### Among crystals of space group Pm, a crystal with the right mean nearest-neighbour distance

Among 17 crystals of space group Pm, the search looks for one whose mean nearest-neighbour distance comes to 1.753 Å, give or take 0.040 Å, calculating candidates one by one with PBEsol in VASP.

The mean atomic mass of all candidates is already available and is shown below.

\begin{tabular}{lr}
\hline
candidate & mean atomic mass (u) \\
\hline
CoPt3SiGe3 & 111 \\
Cd4SeS3 & 78 \\
Al7BSb4As4 & 62 \\
In5Ag2Au3 & 138 \\
MgCd2HgTe4 & 120 \\
Ni4SiSn3 & 77 \\
Si3Ge3N8 & 30 \\
Mg2Zn2Cd4Te5Se3 & 94 \\
PdIrGe & 124 \\
In4TeS3 & 85 \\
HfSiGeN4 & 48 \\
Sc6Al3InN10 & 30 \\
In6Sb5As & 114 \\
MgZn2CdSe4 & 73 \\
PtSn3Te2Se3S3 & 95 \\
ZrNi3Si3Ge & 53 \\
Al2GaInSe2S4 & 52 \\
\hline
\end{tabular}

Past results for crystals of space group Pm suggest that a higher mean atomic mass mostly comes with a larger mean nearest-neighbour distance. The search leans on that tendency when picking candidates.

The search starts with MgCd2HgTe4, which gives 2.800 Å. Being too high, the result points towards a lower mean atomic mass, so Si3Ge3N8 is tried next. Its mean atomic mass is 30 u, and it yields 1.762 Å. This result is close enough to the target of 1.753 Å, which makes this crystal the one sought.